We determine, with r2SCAN+rVV10 in VASP, the strain along [111] under uniaxial stress at which PbTe (rock salt) attains a band gap of 0.913 eV to within 0.020 eV. The accessible settings are restricted to 0, +1.2, +2.4 and +3.6 %.

The first run, at 0 %, gives 1.026 eV.

The first run, at an extreme setting, gave a value too high, so only settings on one side remain. +1.2 % is next and gives 0.923 eV. This meets the target of 0.913 eV within tolerance, ending the search after two runs.